**Target surface energy in films with (10-10) faces**

Target: a surface energy of 1.836 J/m², within 0.060 J/m². Candidates: 10 films with (10-10) faces. Method: PBE in GPAW, one candidate at a time.

Earlier calculations give the mean nearest-neighbour distance of every candidate. The values are listed below.

| candidate | crystal structure | film | mean nearest-neighbour distance (Å) |
|---|---|---|---|
| AlN(10-10) | P6_3/mmc | 11.5 Å | 1.90 |
| RbMnBr3(10-10) | P6_3/mmc | 19.8 Å | 2.89 |
| Al3Cu2(10-10) | P-3m1 | 10.8 Å | 2.48 |
| Si5SnC6(10-10) | P31m | 4.8 Å | 1.83 |
| BaCu(10-10) | P6_3/mmc | 7.8 Å | 2.85 |
| Li3YBi2(10-10) | P-3m1 | 16.1 Å | 2.86 |
| Na3ICl2(10-10) | P-3m1 | 11.0 Å | 2.74 |
| CuAuGe2(10-10) | P-3m1 | 3.4 Å | 2.47 |
| Li3Bi(10-10) | P6_3/mmc | 8.3 Å | 2.66 |
| MgTe(10-10) | wurtzite | 8.0 Å | 2.74 |

Earlier results for films with (10-10) faces show that those with a larger mean nearest-neighbour distance mostly have a lower surface energy. This guides the choice. Candidate 1 is Li3YBi2(10-10), with a result of 0.794 J/m². The result is below the target. Next is CuAuGe2(10-10), whose mean nearest-neighbour distance is smaller, at 2.47 Å. It gives 0.519 J/m². The result for CuAuGe2(10-10) does not follow the rule of thumb. So mean nearest-neighbour distance does not explain everything. The search continues. We are below the target, so we go to Si5SnC6(10-10), whose mean nearest-neighbour distance of 1.83 Å is smaller. This gives 2.539 J/m². Above the target, so we move to a larger mean nearest-neighbour distance. AlN(10-10) has 1.90 Å and gives 1.839 J/m². This crystal is the match. The search took four runs.